At which pressure does the mean nearest-neighbour distance of ZnS (zinc blende) come to 2.2908 Å, within 0.0030 Å? This is answered with calculations in UPET, using PET-OMAD-S. The only settings that can be computed are 0, 1.5, 3, 4.5 and 6 GPa.

The search starts at 0 GPa. The result is 2.3199 Å. The last value was too high. It is known that pressure usually brings the atoms closer together. We therefore try 1.5 GPa. With this setting the result is 2.3053 Å. A straight line through the two latest runs suggests about 3.0 GPa. The run is made at 3 GPa, the closest available setting. It gives 2.2919 Å. This value is close enough to 2.2908 Å. The search ends after three runs.